# Finding the share of Sc replaced by In that gives CuScO2 (R-3m) a target lattice parameter a

This entry searches for the share of Sc replaced by In at which CuScO2 (R-3m) has a lattice parameter a of 5.711 Å, within 0.009 Å. All runs use MACE-MPA-0+D3(BJ) in MACE. Runs are available only at 0, 33.3, 66.7 and 100 %.

The search starts at 33.3 %. The result is 5.645 Å.

This is below the target. To find the direction, a second run is made at 66.7 %. It gives 5.709 Å.

This meets the target of 5.711 Å. No further runs.